### Screening crystals of space group R3m for a specified elastic constant C33

The question in this section is which of 11 crystals of space group R3m has an elastic constant C33 of 103 GPa, to within 2 GPa. The elastic constant C33 was calculated one candidate at a time with Stillinger-Weber in LAMMPS.

The mean nearest-neighbour distance of each candidate is already known from earlier calculations and is listed in the table below.

```
candidate     mean nearest-neighbour distance (Å)
Zn5Cd2S7                                   2.3585
ZnS                                        2.3407
ZnSe                                       2.4546
Zn2Hg6Te6SeS                               2.5882
ZnCdTe2                                    2.6805
Hg5SeS4                                    2.5436
Cd3Hg2Te5                                  2.8009
ZnHg4S5                                    2.4716
ZnTe                                       2.6414
Cd2Hg5S7                                   2.5321
Cd3Hg2Te3Se2                               2.6999
```

Among crystals of space group R3m, previous results show that the elastic constant C33 is mostly lower where the mean nearest-neighbour distance is larger, so the choice was guided by the mean nearest-neighbour distance. The first candidate is Cd3Hg2Te3Se2, and its elastic constant C33 comes out as 78 GPa. The result falls short of the target, so Cd2Hg5S7 was chosen for its smaller mean nearest-neighbour distance (2.5321 Å). It gives 112 GPa. A linear estimate based on the last two results suggests a mean nearest-neighbour distance of about 2.5765 Å. Of the remaining crystals, Zn2Hg6Te6SeS (2.5882 Å) lies nearest to this, and its result is 76 GPa. The last two results give a linear estimate of about 2.5461 Å for the mean nearest-neighbour distance. Among those left, Hg5SeS4 comes nearest at 2.5436 Å, and its result is 102 GPa. This is close enough to 103 GPa to meet the tolerance, so this crystal is the one that was wanted.